Here the task is to tune the pressure until the volume per atom of KScRu2O6 (P4/mmm) is 11.17 Å³, within 0.03 Å³. The runs are done with AM05 in VASP. You can only run the calculation at the following settings: 0, 3, 6 and 12 GPa.

The first run, at 0 GPa, gives 11.34 Å³. At this point the result is too high, and pressure lowers the volume per atom. The search therefore continues with 3 GPa, which yields 11.17 Å³. That is close enough to the target of 11.17 Å³, and we stop after two runs.